Finding the right share of S replaced by O for a chosen volume per atom in KS (P-62m)

The task is to find the share of S replaced by O at which KS (P-62m) has a volume per atom of 21.7 Å³, within 0.5 Å³, using PBE calculations in VASP. Not every setting is open to calculation. Runs can be carried out at 0, 33.3, 66.7, 83.3 and 100 % only.

At 33.3 %, the starting point, the result is 27.2 Å³. This lies above the target. A second run at 83.3 % is needed to find the direction, and it gives 20.9 Å³. The target lies between the results at 33.3 % and 83.3 %, so the next run is at 66.7 %, between the two. It gives 23.2 Å³. The two neighbouring settings 66.7 % and 83.3 % straddle the target of 21.7 Å³, but neither result is close enough to count. The smaller miss belongs to 83.3 %, with 20.9 Å³. Joining the two results with a straight line puts the target at about 78 %.